Search among films with (11-20) faces for a prescribed surface energy

Which of 11 films with (11-20) faces has a surface energy of 2.4 J/m² within 0.1 J/m²? To answer this, the surface energy was calculated candidate by candidate using PBEsol in VASP. The table below lists the mean nearest-neighbour distance of each candidate as known from earlier calculations.

| candidate | crystal structure | film | mean nearest-neighbour distance (Å) |
|---|---|---|---|
| NiAg(11-20) | WC type | 4.0 Å | 2.458 |
| NiPtRu2(11-20) | P3m1 | 4.0 Å | 2.419 |
| Cd5Te4Se(11-20) | R3m | 6.8 Å | 2.719 |
| NbSi3C4(11-20) | P3m1 | 7.8 Å | 1.863 |
| MgAl7(11-20) | R-3m | 5.8 Å | 2.790 |
| GaInN2(11-20) | P3m1 | 6.7 Å | 1.940 |
| AlCu(11-20) | WC type | 5.5 Å | 2.463 |
| NiAs(11-20) | NiAs type | 3.6 Å | 2.301 |
| GeSnTeS(11-20) | R3m | 4.1 Å | 2.558 |
| Ga4CdSb4S(11-20) | R3m | 8.6 Å | 2.553 |
| Mg3Te2S(11-20) | P-3m1 | 8.0 Å | 2.612 |

Among films with (11-20) faces, a larger mean nearest-neighbour distance has mostly gone with a lower surface energy in earlier results, and the selection was made accordingly.

1. The search starts with Ga4CdSb4S(11-20), which gives 0.5 J/m².
2. The result is too low. The next candidate, GaInN2(11-20), has a smaller mean nearest-neighbour distance (1.940 Å) and gives 1.4 J/m².
3. To raise the result, a candidate with a smaller mean nearest-neighbour distance was selected: NbSi3C4(11-20), with 1.863 Å. It gives 2.3 J/m².

This crystal is the one sought, and the search ends after three runs.